Searching films with (100) faces that contain sulfur for a given electron affinity

Which crystal, of 11 films with (100) faces that contain sulfur, reaches an electron affinity of 3.40 eV, within 0.06 eV? Candidates are calculated singly with r2SCAN in VASP 6.6.1. Known values of the mean nearest-neighbour distance, from earlier calculations:

```
candidate,crystal structure,film,mean nearest-neighbour distance (Å)
CsCSN(100),Pnma,7.9 Å,1.795
Cd5SeS4(100),Imm2,4.2 Å,2.478
SrAgSF(100),P4/nmm,6.1 Å,2.446
MgCd2S3(100),Pmn2_1,4.1 Å,2.414
Zn5TeS4(100),I-4m2,5.9 Å,2.318
Cd5Se4S(100),Immm,7.9 Å,2.630
Mg2SeS(100),Pmmn,9.4 Å,2.537
Cd3SeS2(100),Imm2,8.4 Å,2.512
K2S3(100),Cmc2_1,3.6 Å,2.453
BPS4(100),I-4,10.6 Å,1.938
Cd2SeS(100),Pmn2_1,4.3 Å,2.500
```

In earlier results for films with (100) faces that contain sulfur, mean nearest-neighbour distance and electron affinity mostly rise together. A candidate with a larger mean nearest-neighbour distance is therefore expected to have a larger electron affinity.

Cd5SeS4(100) comes first. Its electron affinity is 3.72 eV. That is too high, so the next candidate has a smaller mean nearest-neighbour distance: MgCd2S3(100), at 2.414 Å. It gives 3.50 eV. Since the value is too high, Zn5TeS4(100) is tried next for its smaller mean nearest-neighbour distance of 2.318 Å. It gives 3.45 eV. A match. Search finished after three runs.